At which strain along [111] under uniaxial stress does Si7Ge (P-43m) reach a volume per atom of 20.60 Å³, within 0.03 Å³? We answer that by running PBE calculations in GPAW 26.7.0. The runs are limited to -2, -1, 0, +1 and +2 %, with nothing in between.

Starting at 0 %, we get 20.89 Å³. The value so far is too high, and we know that stretching a crystal usually gives it more volume. That points us to −2 %, which gives 20.62 Å³. This result meets the target within the tolerance, and with two runs made, we're finished.